In this exercise, the longitudinal speed of sound of 11 crystals of four elements is calculated candidate by candidate with PET-MAD-S 1.6 in UPET 0.3.1, until one is found at 7.01 km/s within 0.10 km/s.

The mean atomic mass of each candidate is already known and is listed below.

```
candidate    structure  mean atomic mass (u)
Ti2WMoO8            Cm                    42
Ti4MoC2N3          R3m                    35
CsRbPtI6         F-43m                   131
Al8GaInP10          Cm                    36
SnPbTeS           C2/m                   121
Hf6AlSiC4        P-6m2                    98
MgZnCd4S6         P3m1                    61
Hf2TiNbC4         C2/m                    68
Al5Ga3As4P4         Cm                    48
BeAg2SnS4        I-42m                    59
TaNb3As2N2          Cm                    80
```

Earlier results for crystals of four elements show that those with a higher mean atomic mass mostly have a lower longitudinal speed of sound. This guides the choice of the next candidate.

1. Starting with MgZnCd4S6, we obtain 4.49 km/s.
2. Too low a value calls for a lower mean atomic mass. The next candidate is Ti4MoC2N3, at 35 u, and it yields 8.69 km/s.
3. As the result is too high, we proceed to BeAg2SnS4, whose mean atomic mass of 59 u is higher. The calculation gives 4.47 km/s.
4. Since the value is too low, the next candidate should have a lower mean atomic mass. We choose Al8GaInP10 (36 u), which gives 7.02 km/s.

The value is within the tolerance of the target, and this crystal is the one sought.